We have 10 crystals of space group P-62m and want the one whose density of states near the Fermi level is 0.51 states/eV per atom, give or take 0.04 states/eV per atom. Using r2SCAN in the unnamed plane-wave code, we compute the density of states near the Fermi level candidate by candidate. Before these calculations, the crystal structures were relaxed with a different method, PBEsol. Here are the candidates with their known mean atomic mass:

```
candidate,mean atomic mass (u)
FeMoGe,74.8
SmCdPd,123.1
LaCdPd,119.2
Ni6Ge2P,58.7
TiGaNi,58.8
Pd2Ge,95.2
VFeGe,59.8
ZrReSi,101.8
CrFeGe,60.2
ScCuSi,45.5
```

Earlier results give a guide for crystals of space group P-62m: when the mean atomic mass is higher, the density of states near the Fermi level is mostly higher as well.

Our first calculation, for FeMoGe, gives 0.65 states/eV per atom.

Above the target, so we choose CrFeGe, whose mean atomic mass of 60.2 u is lower, and obtain 1.11 states/eV per atom.

CrFeGe does not follow the rule of thumb, as its result lies further from the target. So the mean atomic mass alone does not settle it, and we continue. Since the result is above the target, we pick Ni6Ge2P, with a lower mean atomic mass of 58.7 u. Result: 0.22 states/eV per atom.

Since the result is below the target, we pick VFeGe, with a higher mean atomic mass of 59.8 u. Result: 0.56 states/eV per atom.

The value is too high. Going to a lower mean atomic mass, the next candidate is TiGaNi at 58.8 u, giving 0.54 states/eV per atom.

Close enough to 0.51 states/eV per atom. This crystal is the one we were after.